Worked example: the biaxial strain in the (0001) plane at which Si5SnC6 (P3m1) reaches a given band gap

At what biaxial strain in the (0001) plane does the band gap of Si5SnC6 (P3m1) reach 0.806 eV, to within 0.010 eV? We answer this with calculations using PW91 in GPAW. The crystal structures had been relaxed beforehand with PBE. Only the settings 0, +0.75, +1.5 and +2.25 % can be computed. Intermediate values are not available.

A first calculation at +2.25 % yields 1.014 eV. The opening run, at an extreme setting, gave too high a value. That leaves settings on a single side. Next is +0.75 %, with a result of 0.882 eV.

Drawing a straight line through the two most recent results, we expect the target near −0.11 %. We therefore run at 0 %, the closest setting to hand, and obtain 0.805 eV. We are within the tolerance, so the search is complete.